Memo: share of As replaced by Sb needed to reach a target Debye temperature for AlAs (zinc blende)

Target: a Debye temperature of 280.3 K for AlAs (zinc blende), within 4.0 K. The setting varied is share of As replaced by Sb, and the Debye temperature is calculated with PET-OMAD-S using UPET 0.3.1. Only the following settings can be checked: 0, 25, 50, 75 and 100 %.

First, at 0 %: 366.4 K. Run one was made at the end of the range and returned too high a value. That leaves settings on one side only. 25 % comes next and gives 339.1 K. From the last two points, a linear estimate places the target at about 79 %. The run at 75 %, the closest setting, returns 297.5 K. The next setting comes from a straight line through the last two runs, which hits the target at roughly 96 %. Nearest available is 100 %, with 282.2 K. Since this is within tolerance, the search ends after four runs.